## Finding a crystal with a given Young's modulus among crystals of space group I4/mmm

The task is to find, among 13 crystals of space group I4/mmm, one with a Young's modulus of 383.26 GPa to within 10.00 GPa. I run PET-OMAD-S in UPET for one candidate after another. For each candidate, the volume per atom from earlier calculations is:

```
candidate,volume per atom (Å³)
CaNi2Ge2,16.063
ScCo2Si2,13.234
SrAg2Si2,19.530
Al3InN4,9.534
In2CuSn2,22.721
KAgO,21.602
Cd2SnSe3,23.564
LaOs2Si2,17.570
W3As4,15.715
LaRu2Si2,17.380
Zr2Hf2CN3,11.792
CuAgSn,17.458
Sn4PbS5,24.040
```

Earlier results for crystals of space group I4/mmm show that those with a larger volume per atom mostly have a smaller value of Young's modulus. I use this to choose the next candidate.

My first run is for LaOs2Si2, and the result is 193.72 GPa. Too low, so I move to a smaller volume per atom and pick Zr2Hf2CN3 (11.792 Å³). The result is 380.84 GPa. This is the crystal I was looking for, so the search ends here.